## Tuning the volume per atom of LiSbS2 (P2_1/m) through the share of S replaced by Se

In this section I look for the share of S replaced by Se that brings the volume per atom of LiSbS2 (P2_1/m) to 24.7 Å³, within 0.1 Å³, with calculations done in the unnamed plane-wave code at the r2SCAN level. Only the settings 0, 25, 50, 75 and 100 % were available for the runs.

Starting at 25 %, the calculation returns 22.8 Å³. The result is below the target, but with only one run it is not clear in which direction to change the setting, so I ran a second calculation at 50 %, giving 23.6 Å³. According to a straight line through the last two points, the target lies at about 84 %. The nearest setting that can be used is 75 %, which gives 24.1 Å³. The previous step went the right way without getting far enough, and so the next run at 100 %, further on, gives 24.7 Å³. This meets the target of 24.7 Å³ within the tolerance, which brought the search to an end.